The share of W replaced by Mo at which ZrHfW4 (F-43m) reaches the wanted density of states near the Fermi level

In this part we want to find the share of W replaced by Mo at which the density of states near the Fermi level of ZrHfW4 (F-43m) reaches 0.500 states/eV per atom, within 0.007 states/eV per atom. To answer this we ran calculations with PBE in Quantum ESPRESSO. Our choice was restricted to the settings we could actually run, which were 0, 25, 50, 75 and 100 %.

The first run, at 100 %, gives 0.615 states/eV per atom.
The value from the first run, at the extreme setting, was too high. With only one direction left to go, we moved on to 75 %. This run gave 0.574 states/eV per atom.
The linear estimate from the last two runs is about 30 %. We used 25 %, the nearest available setting, which gives 0.503 states/eV per atom.
This meets the target of 0.500 states/eV per atom within the tolerance, which ends the search.